The target is a formation energy of -1.96 eV/atom, with a tolerance of 0.10 eV/atom, among 10 crystals of four elements. Each candidate is calculated separately with PBE in VASP. The mean nearest-neighbour distance of each candidate is already known from earlier calculations:

<table>
<tr><th>candidate</th><th>structure</th><th>mean nearest-neighbour distance (Å)</th></tr>
<tr><td>ZrSnPb2O6</td><td>Fm-3m</td><td>2.243</td></tr>
<tr><td>ScTa2AlO8</td><td>I-4</td><td>1.898</td></tr>
<tr><td>BaHfAl2O6</td><td>R32</td><td>2.013</td></tr>
<tr><td>MgScZr6Si8</td><td>C2</td><td>2.589</td></tr>
<tr><td>Rb2TaNbO6</td><td>P4/mmm</td><td>2.202</td></tr>
<tr><td>MgCdCo4O6</td><td>P3m1</td><td>1.985</td></tr>
<tr><td>BaZrAl2Se6</td><td>I-42m</td><td>2.655</td></tr>
<tr><td>CsYSn2O6</td><td>P4/mmm</td><td>2.215</td></tr>
<tr><td>BeIn2P2S</td><td>P-6m2</td><td>2.356</td></tr>
<tr><td>GaIn4SbAs4</td><td>I4mm</td><td>2.753</td></tr>
</table>

In earlier results for crystals of four elements, the mean nearest-neighbour distance and the formation energy mostly rise together. A larger mean nearest-neighbour distance therefore points to a higher formation energy, and that guides the choice.

The search begins with ScTa2AlO8, which gives -2.98 eV/atom. Too low. The next candidate is Rb2TaNbO6, whose mean nearest-neighbour distance is larger at 2.202 Å, and it gives -2.51 eV/atom. Linearly, the last two results point to a mean nearest-neighbour distance near 2.558 Å. The next candidate is MgScZr6Si8, whose mean nearest-neighbour distance of 2.589 Å is nearest, and it gives -0.79 eV/atom. A linear estimate from the last two points places the target near a mean nearest-neighbour distance of 2.326 Å. The nearest candidate left is BeIn2P2S (2.356 Å), which gives -0.02 eV/atom. BeIn2P2S broke the rule of thumb and moved the result away from the target, so more than the mean nearest-neighbour distance is involved. The search continues. To bring the value down, the next candidate has a smaller mean nearest-neighbour distance: CsYSn2O6 (2.215 Å). The result is -1.94 eV/atom. With this result inside the tolerance, the search is complete after five runs.